Finding the strain along [110] under uniaxial stress that gives BaSnF4 (P4/nmm) a set minimum direct gap

At which strain along [110] under uniaxial stress does the minimum direct gap of BaSnF4 (P4/nmm) come to 3.564 eV? We accept results within 0.010 eV. The calculations use PBE+D3(BJ) in the unnamed code. Only the following settings are possible for the runs: 0, +1, +2 and +3 %.

We begin with a run at 0 %. It gives 3.591 eV. The search started at one end of the range, and the result was too high. That leaves only the settings on one side. I chose +1 % for the next run. The result was 3.525 eV. Between 0 % and +1 % there is no other setting. The target of 3.564 eV lies between their results, but neither is within the tolerance. The closest is 0 %, with 3.591 eV. A linear estimate gives about +0.4 %.